# Selecting from crystals with the rock-salt structure by minimum direct gap

Among 13 crystals with the rock-salt structure, the search looks for a minimum direct gap of 3.556 eV, within 0.200 eV. Each candidate is calculated in turn with r2SCAN+D3(BJ)-ATM in the unnamed plane-wave code.

The table gives the known mean atomic mass for every candidate.

| candidate | mean atomic mass (u) |
|---|---|
| NaH | 12.00 |
| NaCl | 29.22 |
| NaF | 20.99 |
| ScN | 29.48 |
| ZnO | 40.69 |
| KF | 29.05 |
| MgSe | 51.64 |
| CaSe | 59.52 |
| NaI | 74.95 |
| MgS | 28.18 |
| CaO | 28.04 |
| SrO | 51.81 |
| NaBr | 51.45 |

Earlier results for crystals with the rock-salt structure show that those with a higher mean atomic mass mostly have a smaller minimum direct gap. This guides the choice here.

Calculated first, NaCl has a minimum direct gap of 6.064 eV.

The result exceeds the target, so the search moves to a higher mean atomic mass: CaSe (59.52 u) yields 3.436 eV.

This is the crystal that was sought, and the search ends.